Al2O3 (C2/m): the thickness of a film with (100) faces is sought at which the minimum direct gap equals 4.319 eV within 0.010 eV. Runs use PBEsol in Quantum ESPRESSO 7.5. Runs are available only at 5.7, 11.5, 17.2 and 22.9 Å.

At 11.5 Å the result is 4.501 eV. Above target, direction not yet known. A second run at 17.2 Å yields 4.548 eV. Wrong direction. The next run, at 5.7 Å, gives 4.316 eV. This meets the target of 4.319 eV within tolerance, so no further runs are needed.